Finding a crystal with a chosen maximum zone-centre phonon frequency without LO shift among crystals that contain nitrogen

The search looks among 14 crystals that contain nitrogen for one with a maximum zone-centre phonon frequency without LO shift of 544.83 cm⁻¹, to within 20.00 cm⁻¹. Candidates are calculated one after the other with r2SCAN in the unnamed plane-wave code.

Earlier calculations give the mean nearest-neighbour distance of each candidate, as listed below.

| candidate | mean nearest-neighbour distance (Å) |
|---|---|
| Lu2Si3N4O3 (P-42_1m) | 1.7798 |
| SiC2N4 (Pn-3m) | 1.2680 |
| Ca2SiGeN4 (I-4) | 1.9348 |
| GaAl3N4 (Pm) | 1.8935 |
| ZrMoN (P3m1) | 2.1673 |
| GaAlN2 (C2/m) | 2.0545 |
| TiTaN2 (P-3m1) | 2.1693 |
| Si2GeN4 (Imma) | 1.8230 |
| YMgGaSnN4 (Pm) | 2.0448 |
| CoN (zinc blende) | 1.8249 |
| ZrTi3N2 (Amm2) | 2.1077 |
| Ta2VN3 (P-6) | 2.0491 |
| Ga3PN2 (Cmc2_1) | 2.0312 |
| Sc2AlN3 (P-3m1) | 2.1616 |

The choice is guided by a trend seen in earlier results for crystals that contain nitrogen: those with a larger mean nearest-neighbour distance mostly show a lower maximum zone-centre phonon frequency without LO shift. The calculation for ZrTi3N2, the first candidate, gives 604.08 cm⁻¹. Since the value is too high, the search turns to a larger mean nearest-neighbour distance, choosing Sc2AlN3 (2.1616 Å). It gives 719.53 cm⁻¹. The result for Sc2AlN3 does not follow the rule of thumb and lies further from the target. Other factors besides the mean nearest-neighbour distance play a part, and the search goes on. To bring the value down, a crystal with a larger mean nearest-neighbour distance is chosen: TiTaN2, at 2.1693 Å. It gives 516.71 cm⁻¹. To bring the value up, a crystal with a smaller mean nearest-neighbour distance is chosen: ZrMoN, at 2.1673 Å. It gives 539.62 cm⁻¹. With this result the target is met, and the search among the crystals is complete.